Picking a candidate from films that contain potassium by ionisation energy

This memo tracks a search through 13 films that contain potassium for an ionisation energy of 6.7 eV, within 0.1 eV. Each candidate is run separately with PBE in ABINIT. We already have the band gap of every candidate from earlier calculations. The table sums it up.

```
candidate	crystal structure	film	band gap (eV)
KF(001)	rock salt	10.8 Å	5.1
KAlBrF3(100)	–	7 Å, Br at the surface	4.4
K3P(0001)	P6_3/mmc	5.1 Å	0.3
K4Na2Te3(110)	–	8 Å, K at the surface	1.8
KBH4(001)	F-43m	10.0 Å	5.8
Rb2KF3(001)	–	8 Å, Rb at the surface	4.7
KAlClF3(100)	–	7 Å, Cl at the surface	5.1
KAlHF3(100)	–	7 Å, H at the surface	5.6
KCaCO3F(11-20)	P-6m2	5.2 Å	3.9
KCl(110)	CsCl type	16.3 Å	4.2
KI(001)	rock salt	18.0 Å	3.9
K3I2Br(10-10)	P-3m1	4.3 Å	2.9
KBr(001)	rock salt	6.7 Å	4.3
```

Earlier results for films that contain potassium show that a larger band gap mostly goes with a higher ionisation energy. We use that to guide the choice.

Our first run is on KCl(110), which gives 5.6 eV. That is too low, so we move to a crystal with a larger band gap: KF(001), at 5.1 eV. It gives 6.0 eV. The result is below target, so a larger band gap is called for. KBH4(001) has 5.8 eV and comes out at 6.7 eV. So this is the one, and the search ends here.